### Finding the pressure that gives Li5BrCl4 (I4/mmm) a target maximum zone-centre phonon frequency without LO shift

At which pressure does the maximum zone-centre phonon frequency without LO shift of Li5BrCl4 (I4/mmm) come to 408.9 cm⁻¹, within 5.0 cm⁻¹? To answer this, PET-OMAD-S calculations are run in UPET at several settings. No run can be made at settings other than 0, 4, 8, 12 and 16 GPa.

The starting point is 12 GPa, and the result there is 468.4 cm⁻¹. The result lies above the target. With only one run, the direction is not yet known, so the next run is placed at 16 GPa. It gives 481.8 cm⁻¹. The change went the wrong way. Moving to the other side, to 4 GPa, gives 407.2 cm⁻¹. This value matches 408.9 cm⁻¹ within the tolerance, which ends the search.